Among 10 crystals that contain arsenic, the aim is a minimum direct gap of 1.31 eV within 0.20 eV. Candidates are calculated one after another with GLLB-SC in GPAW. All calculations use structures relaxed beforehand with PBE. The following table lists the known mean atomic mass of every candidate.

```
candidate	mean atomic mass (u)
Al2Ga3InAs6 (C2)	68.96
GaAlAs2 (C222)	61.64
TaNb2AsO10 (Pm)	42.98
AlAsO4 (I-4)	27.65
Ga4As3P (Amm2)	66.83
Hg2As3I (C2/c)	125.47
Al3InAs4 (P-43m)	61.93
Al2Ga2AsP3 (Cm)	45.16
Ta2NbAsO10 (Amm2)	49.27
AlAuAsI (R3m)	106.44
```

Since earlier results for crystals that contain arsenic show a smaller minimum direct gap mostly where the mean atomic mass is higher, the candidates are chosen with this in mind.

The first candidate is TaNb2AsO10, with a minimum direct gap of 3.83 eV. For Al2Ga3InAs6, chosen for its higher mean atomic mass of 68.96 u after a result that was too high, the calculation gives 1.15 eV. That is close enough to 1.31 eV, so the search stops after two runs.